**The longitudinal speed of sound of crystals that contain silicon: selection of a crystal with the wanted value**

Among 11 crystals that contain silicon, one with a longitudinal speed of sound of 7.768 km/s within 0.200 km/s is searched for. Each candidate is calculated in turn with revPBE using SIESTA 5.4.2.

For each candidate, the volume per atom from previous calculations is shown in the table below.

```
candidate                  volume per atom (Å³)
SnSiO3 (cubic perovskite)                10.446
SiGe3 (P-4m2)                            23.987
GeSiO3 (cubic perovskite)                 9.598
RuSi (CsCl type)                         12.836
ZnSiN2 (P3m1)                            10.969
SiGe (zinc blende)                       22.863
CaSiO3 (cubic perovskite)                 9.629
SiPbO3 (cubic perovskite)                10.786
SiC (zinc blende)                        10.697
SiC (P6_3mc)                             10.657
SnSiO4 (F-43m)                           23.661
```

The choice is guided by a trend seen in earlier results for crystals that contain silicon: as the volume per atom rises, the longitudinal speed of sound mostly falls. A longitudinal speed of sound of 6.623 km/s is obtained for RuSi, the first candidate. Since the value is too low, CaSiO3 is calculated next for its smaller volume per atom of 9.629 Å³. The result is 9.770 km/s. From a straight line through the two latest results, a volume per atom of about 11.669 Å³ is expected. Of the remaining crystals, ZnSiN2 (10.969 Å³) is nearest, giving 7.628 km/s. This crystal is therefore the one that was sought, and the search ends.